The task is to find the strain along [111] under uniaxial stress that brings the volume per atom of InFeCo2 (Heusler) to 12.61 Å³, within 0.01 Å³. Each run is a PBEsol calculation in VASP 6.6.1. Only the settings -2, -1, 0, +1 and +2 % are open to us.

The starting point is 0 %. There the value is 12.72 Å³.

So far the value is too high. We know that stretching a crystal usually gives it more volume. The search therefore moves to -2 %. The result is 12.61 Å³. The target was 12.61 Å³. This result lies within the tolerance, so we stop after two runs.